The target is a band gap of 6.382 eV for BN (P6_3/mmc), with a tolerance of 0.006 eV. The setting varied is strain along [11-20] under uniaxial stress, and each point is calculated with GLLB-SC in GPAW. Before these calculations, the structures were relaxed with rev-vdW-DF2. No settings other than -1.6, -0.8, 0, +0.8 and +1.6 % can be run.

The first run, at 0 %, gives 6.346 eV. The result falls short of the target. A run at +0.8 % shows which way to move, giving 6.309 eV. A straight line through the last two runs reaches the target at about -0.78 %. The nearest available setting is -0.8 %, which gives 6.366 eV. A straight line through the last two results puts the target near -1.25 %. We run the nearest available setting, -1.6 %, and get 6.385 eV. The tolerance is met, and the search concludes.